Finding the biaxial strain in the (11-20) plane that gives Ti2CO (R-3m) a chosen mean nearest-neighbour distance

We want the mean nearest-neighbour distance of Ti2CO (R-3m) to come to 2.0760 Å, give or take 0.0020 Å, by changing the biaxial strain in the (11-20) plane. Each run is a calculation with PBEsol in VASP. Only the following settings are available for runs: -2, -1, 0, +1 and +2 %.

We begin at +1 % and obtain 2.1145 Å. At this stage the value is too high. Physics helps with the next step: stretching a crystal usually moves its atoms apart. We therefore choose 0 %, which gives 2.1105 Å. We moved in the right direction, but not far enough. The next run, at -1 %, gives 2.0930 Å. From a straight line through the last two points we estimate -2.0 %. The closest setting available is -2 %, giving 2.0752 Å. That is within the tolerance, and the search is complete.